At which pressure does the product of resistivity and mean free path of CoSn (P6/mmm) come to 13.659 ×10⁻¹⁶ Ω m², within 0.060 ×10⁻¹⁶ Ω m²? Calculations with PBEsol in VASP give the answer. Keep in mind that runs exist for 0, 5, 10 and 20 GPa only.

The search begins with a run at 0 GPa. The result is 14.414 ×10⁻¹⁶ Ω m². The first run was made at an extreme setting, and the result was above the target. Only one side of the range is left to try. With 5 GPa the value is 14.033 ×10⁻¹⁶ Ω m². A straight line through the two latest points meets the target at roughly 9.9 GPa, so the next run is at the nearest available setting, 10 GPa. It yields 13.659 ×10⁻¹⁶ Ω m². This meets the target within the tolerance. In total the search took three runs.